## Pressure as a control on the density of SiSnSbN (P3m1)

My aim in this section is to find the pressure at which SiSnSbN (P3m1) attains a density of 5.4 g/cm³, to within 0.1 g/cm³. The calculations were done with rev-vdW-DF2, using VASP. The available data are limited to the settings 0, 2, 4 and 6 GPa.

The first run, at 0 GPa, gives 4.6 g/cm³. It is known that pressure raises the density. With the current value too low, this points me towards 4 GPa, where the result is 5.2 g/cm³. On a linear estimate from the last two runs, the target lies at about 5.3 GPa. The next run was therefore at 6 GPa, which is as close as the settings allow, and it gives 5.4 g/cm³. This meets the target of 5.4 g/cm³ within the tolerance, which concludes the search.